For SrH2 (fluorite), we searched for the biaxial strain in the (111) plane that brings the band gap to 0.91 eV, allowing a deviation of 0.01 eV, using PBE as implemented in CP2K. Runs are available at -2.4, -1.2, 0, +1.2 and +2.4 % and at no other settings.

The first run, at 0 %, gives 0.85 eV. This is too low, and a single run does not tell us which way to go, so we made a second run at +1.2 %. It gives 0.89 eV.

The result moved toward the target without reaching it, so the next run goes further, to +2.4 %. It yields 0.92 eV. The result falls within the tolerance, so this setting is the one we keep.